**Finding the right biaxial strain in the (001) plane for a chosen mean nearest-neighbour distance in TiNiSi2 (P4/mmm)**

The goal is a mean nearest-neighbour distance of 2.597 Å for TiNiSi2 (P4/mmm), give or take 0.001 Å. The question is what biaxial strain in the (001) plane gets there. We use PBE calculations in VASP 6.6.1 to find out. Runs were possible at a fixed set of settings only. These were -2, -1, 0, +1 and +2 %.

A first calculation at 0 % gives 2.601 Å. The search tries -2 % next and gets 2.593 Å. The reason for this choice is simple. The value was too high, and stretching a crystal usually moves its atoms apart. Draw a straight line through the last two points. It reaches the target near -1.0 %. At -1 %, the nearest option, the result is 2.597 Å. The target is reached, and the search ends after three runs.